The aim was to find the share of As replaced by Sb for which the mean nearest-neighbour distance of InAs (zinc blende) equals 2.70 Å within 0.01 Å. All runs used PET-OMAD-S in UPET 0.3.1. Calculations are available only at the following settings: 0, 25, 50, 75 and 100 %.

The search started at 100 % with a result of 2.82 Å.

The first run used the extreme setting and returned a value that was too high. This left settings on a single side of it, of which 75 % was tried next. The result was 2.73 Å.

The previous change moved the value toward the target without reaching it. Proceeding further, to 50 %, yields 2.70 Å.

The tolerance is thus satisfied, and the search terminates after three runs.